# Finding a crystal with a given mean nearest-neighbour distance among crystals that contain carbon

We look for a crystal with a mean nearest-neighbour distance of 2.195 Å, within 0.020 Å, among 13 crystals that contain carbon. Each candidate is calculated separately with OFR2, using VASP 6.6.1. For all candidates, the mean atomic mass is known in advance, as shown below.

| candidate | mean atomic mass (u) |
|---|---|
| MoC (WC type) | 53.98 |
| Si4Ge3C (P-43m) | 42.78 |
| YScC3N6 (Cm) | 23.09 |
| Nb5C2N3 (P-6m2) | 53.06 |
| Hf2InC (P6_3/mmc) | 120.95 |
| Hf2AlC (R-3m) | 98.99 |
| Cr2Mo2C3 (C2/m) | 47.42 |
| ZrTiCN (R3m) | 41.28 |
| Cr2Al2C3 (C2/m) | 27.71 |
| Si4GeC3 (P-43m) | 27.63 |
| Si2GeC (P-4m2) | 35.20 |
| Hf4CN3 (I4/mmm) | 96.00 |
| Mo3PC2 (R32) | 57.14 |

Earlier results for crystals that contain carbon show that those with a higher mean atomic mass mostly have a larger mean nearest-neighbour distance. This trend guides the choice of the next candidate. The first candidate is Hf4CN3, and its mean nearest-neighbour distance comes out as 2.251 Å. The value is above the target. The next candidate therefore has a lower mean atomic mass: Mo3PC2, at 57.14 u, gives 2.243 Å. As the result exceeds the target, we turn to a crystal with a lower mean atomic mass, namely MoC (53.98 u), which yields 2.192 Å. This crystal is therefore the one that was looked for, and the search ends here.